# Finding the right pressure for a chosen mean nearest-neighbour distance in PtRu (WC type)

The task is to find the pressure at which PtRu (WC type) has a mean nearest-neighbour distance of 2.703 Å, within 0.001 Å, using r2SCAN calculations in GPAW. Runs are possible at 0, 2, 4, 6 and 8 GPa, and at no other settings.

A first calculation is made at 8 GPa. It returns 2.693 Å. It is well established that pressure usually brings the atoms closer together. Given that the current value is too low, 6 GPa is the natural next choice, and it yields 2.698 Å. Going by a straight line through the last two runs, the target should be near 4.0 GPa. The nearest setting, 4 GPa, produces 2.703 Å. With that, the target of 2.703 Å is met within the tolerance after three runs.

For reference, the following table collects each run from the account above, in the order it was done.

| pressure (GPa) | mean nearest-neighbour distance (Å) |
|---|---|
| 8 | 2.693 |
| 6 | 2.698 |
| 4 | 2.703 |